Locating the pressure at which Cu (fcc) attains a given Fermi velocity

Using VASP with PBEsol, we determine the pressure at which the Fermi velocity of Cu (fcc) comes to 11.064 ×10⁵ m/s, allowing a tolerance of 0.008 ×10⁵ m/s. Runs are limited to 0, 2.5, 5, 7.5 and 10 GPa, and no intermediate settings are available.

A first calculation is made at 0 GPa and gives 10.984 ×10⁵ m/s. At the extreme setting used first, the value was too low. Settings on one side are therefore the only ones left, and 5 GPa was tried next. It gave 11.067 ×10⁵ m/s. The target value is thus reached within the tolerance, and the search ends at this point. The interpolated setting for exactly 11.064 ×10⁵ m/s is about 4.82 GPa.